Which value of the strain along [0001] under uniaxial stress gives In3AsPN (P3m1) the wanted volume per atom

The aim was a volume per atom of 23.208 Å³ for In3AsPN (P3m1), within 0.020 Å³, by varying the strain along [0001] under uniaxial stress. Calculations used PBE+D3(BJ) in CP2K. Only -1.5, -0.75, 0, +0.75 and +1.5 % are available as settings for the runs.

At 0 %, the result is 23.288 Å³. It is known that stretching a crystal usually gives it more volume. The result so far was too high, so the next setting was -1.5 %. This gave 23.140 Å³. The linear estimate is -0.81 %. The nearest setting we can use is -0.75 %. It gives 23.213 Å³. This meets the target within the tolerance. The search required three runs.

All runs described above are collected in the following table, in order.

```
strain (%)  volume per atom (Å³)
0                         23.288
-1.5                      23.140
-0.75                     23.213
```